Calculations with PBE in FLEUR determine which pressure brings the Fermi velocity of AlRh (CsCl type) to 6.257 ×10⁵ m/s, within 0.030 ×10⁵ m/s. Before these calculations, all structures had been relaxed with r2SCAN. The available settings are restricted to 0, 5, 10 and 15 GPa.

Starting point: 10 GPa, with a result of 6.087 ×10⁵ m/s. Too low. A second run at 5 GPa is needed to see which way the value moves. It gives 5.903 ×10⁵ m/s. The last two runs define a straight line that meets the target at about 14.6 GPa. At 15 GPa, the nearest setting available, the result is 6.257 ×10⁵ m/s. This is within the tolerance of the target, and the search stops after three runs.